Goal: a band gap of 0.6 eV ± 0.1 eV among 13 crystals that contain tellurium. Candidates are calculated one by one (HSE06@PBE, GPAW). The geometries come from an earlier relaxation with PBE. Candidates with their known mean atomic mass:

| candidate | structure | mean atomic mass (u) |
|---|---|---|
| Zn4TeSe2S | Pm | 72.4 |
| CsYCdTe2Se | Cmcm | 111.4 |
| Mg2Hg3Te4S | Cm | 119.3 |
| Mg3ZnTe4 | P6_3mc | 81.1 |
| Mg3Cd3TeS5 | P31m | 58.2 |
| Rb2TeCl6 | Fm-3m | 56.8 |
| MgZnTe2 | Pmc2_1 | 86.2 |
| Ge4SnTe4S | Cm | 95.2 |
| MgTe | P6_3mc | 76.0 |
| ZnPb2Te2S | P3m1 | 127.8 |
| Zn3Te2S | I-4m2 | 80.6 |
| Cd8Te3SeS4 | P3m1 | 93.1 |
| Pb4TeSe3 | Pm-3m | 149.2 |

Among crystals that contain tellurium, a higher mean atomic mass has mostly gone with a smaller band gap in earlier results, and the choice follows this. The first run, for CsYCdTe2Se, gives 2.3 eV. To come down, the search turns to a higher mean atomic mass: Pb4TeSe3 (mean atomic mass 149.2 u) yields 0.6 eV. The result meets 0.6 eV within the tolerance, and this crystal is the one looked for.